The aim is to find a crystal among 15 crystals that contain boron whose density is 9.11 g/cm³, accurate to 0.30 g/cm³. Candidates are run one at a time with PBE in VASP 6.6.1. For every candidate, the mean atomic mass is known in advance and is listed below.

```
candidate  structure  mean atomic mass (u)
Tm3BF           Pmm2                 107.3
RhB4           Pm-3m                  29.2
Tl2B6Te        Fm-3m                  66.8
CaB2H2         P-3m1                  12.7
Li3B2H         P-3m1                   7.2
AlBAs2          R-3m                  46.9
BP            P6_122                  20.9
BBi             R-3m                 109.9
Sc2BP3            Pm                  32.3
Zn2BF         P6/mmm                  40.1
B3C2             R3m                  11.3
Be2B3          P-3m1                  10.1
ScB2N3        P6/mmm                  18.1
B5As2       P6_3/mmc                  29.1
Ag3B           P-6m2                  83.6
```

Previous results for crystals that contain boron point to a trend: a higher mean atomic mass mostly comes with a higher density. The search follows this trend.

For Tl2B6Te, the first candidate, the calculated density is 6.94 g/cm³. Since the value is too low, a crystal with a higher mean atomic mass comes next. That is Ag3B, at 83.6 u, and it yields 9.09 g/cm³. That matches the target of 9.11 g/cm³, and the search stops after two runs.